Using HSE06 in VASP 6.6.1, I calculate the effective hole mass of 12 crystals that contain selenium one at a time until one reaches 0.272 mₑ within 0.030 mₑ. I list below the known minimum direct gap of the candidates, as obtained in earlier calculations.

| candidate | minimum direct gap (eV) |
|---|---|
| CdAg2SiSe2S2 (C2) | 1.873 |
| Al2GeSe (I-42d) | 2.031 |
| Al3CuAs2Se2 (P-4m2) | 2.080 |
| CdSe (wurtzite) | 1.566 |
| ZnAlSbSe (R3m) | 0.954 |
| Cu2HgSiSe4 (I-42m) | 1.030 |
| AlHgSbSe (R3m) | 0.534 |
| MgZn3Se4 (P-4m2) | 2.599 |
| Mg6Se5S (C2/m) | 2.871 |
| InCdAgSiSe4 (I-4) | 1.721 |
| Li2Se (Pn-3m) | 3.679 |
| ZnAlPSe (R3m) | 3.085 |

The choice follows what earlier results show for crystals that contain selenium, namely that the effective hole mass tends to rise with the minimum direct gap. First I calculate ZnAlSbSe and get 0.226 mₑ. Below the target. A crystal with a larger minimum direct gap comes next, CdSe with 1.566 eV, giving 0.282 mₑ. The result lies within the tolerance, so this crystal is the one sought.